I have 10 crystals that contain nitrogen to choose from and want one with a band gap of 1.027 eV, within 0.040 eV. The band gap is calculated with BLYP in VASP, candidate by candidate. The crystal structures used here had already been relaxed with PBEsol.

The following list shows the mean atomic mass of all candidates, which is available before the search begins.

| candidate | mean atomic mass (u) |
|---|---|
| AlIn3N4 (Pm) | 53 |
| Hf4Ti4CN7 (Amm2) | 63 |
| Ga3AlN4 (Pm) | 37 |
| NbN (WC type) | 53 |
| Sc5In2N7 (C2/m) | 39 |
| Ti4V4CN7 (Amm2) | 32 |
| YAlN2 (R-3m) | 36 |
| Ta4CN3 (Cmmm) | 97 |
| GaAlN2 (P4/mmm) | 31 |
| Zr6NbN7 (R-3m) | 53 |

Earlier results on crystals that contain nitrogen link a higher mean atomic mass to a smaller band gap in most cases, and I rely on that when picking candidates.

The first candidate is Zr6NbN7. Its band gap comes out as 0.000 eV. The value falls short of the target, so I move to GaAlN2, whose mean atomic mass of 31 u is lower. The calculation gives 1.038 eV. This is the crystal I was looking for, so the search ends here.